### The hunt for a set elastic constant C11 among crystals that contain phosphorus

Among 11 crystals that contain phosphorus, the aim is one with an elastic constant C11 of 74 GPa, give or take 1 GPa. The elastic constant C11 is calculated with SevenNet-0 in SevenNet 0.13.0 for one candidate after another. Earlier calculations already give the mean nearest-neighbour distance of each candidate, as the table shows.

```
candidate           mean nearest-neighbour distance (Å)
AlGa2P3 (I-4m2)                                   2.383
Al3GaIn2P5N (P31m)                                2.245
SrLi2MgP2O8 (P-3)                                 1.738
In6AsP5 (R3)                                      2.580
Al2In3As4P (R3m)                                  2.545
In3Sb2P (I4/mmm)                                  2.817
AlGa2P3 (P3m1)                                    2.383
Ga3SbP2 (P3m1)                                    2.409
AlGa3In2P6 (P3m1)                                 2.420
InBP2 (P-4m2)                                     2.156
InP (zinc blende)                                 2.580
```

Earlier results for crystals that contain phosphorus show that those with a larger mean nearest-neighbour distance mostly have a lower elastic constant C11, which helps guide the choice.

1. The search starts with InP, which gives 95 GPa.
2. Above the target, then. Next in line is In3Sb2P, chosen for its larger mean nearest-neighbour distance of 2.817 Å, and it gives 75 GPa.

That matches the target of 74 GPa, so this crystal is the one sought.